Which of 9 crystals of four elements has a volume per atom of 34.47 Å³, to within 0.80 Å³? To answer this, the volume per atom is calculated with PET-OMat-S in UPET for one candidate at a time. Each candidate is listed below with its mean atomic mass, which does not need to be calculated.

```
candidate	structure	mean atomic mass (u)
SnPb4Se4S	C2/m	129.5
Na5Sb5P6H2	Cm	50.6
GaIn5As5N	Cm	86.0
InAsTeS2	Imm2	76.3
ZrHf2GeO8	Cmmm	54.1
Cd5HgTe5S	Cm	119.4
MgCuPI	P4/mmm	61.4
Zr2TiMoB8	Pmmm	34.4
NaSrInHg	P4/mmm	106.5
```

For crystals of four elements, earlier results suggest that a higher mean atomic mass usually accompanies a larger volume per atom, and the candidates are chosen with this in mind.

1. The first candidate is GaIn5As5N, for which the volume per atom comes out as 25.98 Å³.
2. This result is too low, so a crystal with a higher mean atomic mass is taken next: Cd5HgTe5S, with a mean atomic mass of 119.4 u. It gives 34.57 Å³.

Cd5HgTe5S meets the target with 34.57 Å³.